Among 10 crystals that contain zinc, which one reaches a bulk modulus of 57.55 GPa, within 4.00 GPa? Calculations with PBE in VASP go through them one at a time.

Each candidate's volume per atom is available from earlier work, summarised here:

```
candidate  structure  volume per atom (Å³)
Zn2CdHgS4      P-42m                 23.15
ZnO           P6_3mc                 12.40
ZnBe5         P6/mmm                  9.37
LiZn5          P-62m                 14.60
MgZn2HgO4       P3m1                 13.63
Zn4SO3         P-43m                 14.08
ZnRuB4          Pmm2                  9.22
ZnGa2O4       spinel                 10.83
Lu2ZnS4       spinel                 22.74
HgZnTe2        P-4m2                 33.03
```

For crystals that contain zinc, earlier data suggest the volume per atom and the bulk modulus mostly move in opposite directions: a larger volume per atom usually means a lower bulk modulus. This steers the search.

For the first candidate, ZnO, the calculated bulk modulus is 129.44 GPa. That is too high, so a crystal with a larger volume per atom is next: Lu2ZnS4, whose volume per atom is 22.74 Å³. It gives 70.12 GPa. A linear estimate from the last two results points to a volume per atom of about 24.93 Å³. The closest remaining candidate is Zn2CdHgS4 (23.15 Å³), which gives 60.12 GPa. That matches 57.55 GPa closely enough, so this crystal is the one.